At which biaxial strain in the (001) plane does the band gap of ZrTi3S8 (C222) come to 0.27 eV, within 0.01 eV? We settle this by calculations with GFN1-xTB in tblite 0.8.0. The geometries used here come from an earlier relaxation with r2SCAN. Calculations are available only at the following settings: -1.5, -1, -0.5 and 0 %.

We begin at 0 % and obtain 0.36 eV.

Starting at the limit of the range, the first run gave too high a value. The remaining settings all lie on one side of it. Of these, −0.5 % comes next. Its run gives 0.33 eV.

The last two runs, joined by a straight line, suggest about −1.50 %. We therefore try −1.5 %, the nearest available setting, which gives 0.27 eV.

This is close enough to 0.27 eV to end the search, which took three runs in total.